This section determines the strain along [001] under uniaxial stress that brings the volume per atom of Ti4Si7Ge (C2) to 14.425 Å³, to within 0.020 Å³, using r2SCAN as implemented in VASP. Calculations are available only at the settings 0, +1, +2 and +3 %.

The search begins at 0 %, where the result is 14.213 Å³. It is established that stretching a crystal usually gives it more volume. Since the value so far is too low, the search moved to +1 %, where the calculation gave 14.313 Å³.

A linear estimate from the last two results places the target near +2.1 %. The closest setting that can be used is +2 %, and it yields 14.419 Å³. Since this value is within the tolerance of the target value, no further runs are needed.